### The electron affinity of films that contain mercury compared with a target value

Among 11 films that contain mercury, the question is which has an electron affinity of 5.01 eV, within 0.02 eV. To answer it, candidates are calculated in turn with LDA in GPAW 26.7.0. All structures were first relaxed with r2SCAN. Only then were the listed properties calculated, with a different method.

Previous calculations provide the band gap of each candidate. They are listed in the table below.

```
candidate,crystal structure,film,band gap (eV)
ZnHgSeS(11-20),R3m,8.1 Å,1.1
KHgSe(001),C2/m,21.7 Å,0.7
Hg2TeS(11-20),R3m,8.8 Å,0.7
Cd2HgTeS2(11-20),P3m1,8.6 Å,1.1
HgSe(110),zinc blende,8.7 Å,0.5
Cd2HgTe2Se(11-20),P3m1,6.8 Å,1.0
CdHg4S5(100),Imm2,4.2 Å,1.4
CdHgS2(100),Pca2_1,3.6 Å,1.4
HgTe(110),zinc blende,13.8 Å,0.3
BeCdHgSe3(11-20),P3m1,6.1 Å,1.4
Mg3HgSe2S2(11-20),P3m1,10.4 Å,1.7
```

Earlier data on films that contain mercury show a tendency that helps here. Those with a larger band gap mostly have a smaller electron affinity, and the next candidate is chosen accordingly. The first candidate is ZnHgSeS(11-20), with an electron affinity of 4.76 eV. The value is too low. A smaller band gap should help, so Cd2HgTe2Se(11-20) (1.0 eV) is next. Its result is 4.43 eV. Contrary to the rule of thumb, Cd2HgTe2Se(11-20) takes the value further from the target. Clearly the band gap is not the only factor, and we go on. Since the result lies below the target, we turn to a crystal with a smaller band gap. This is HgSe(110), at 0.5 eV, and it gives 5.01 eV. This crystal is the one that was looked for, so the search ends here.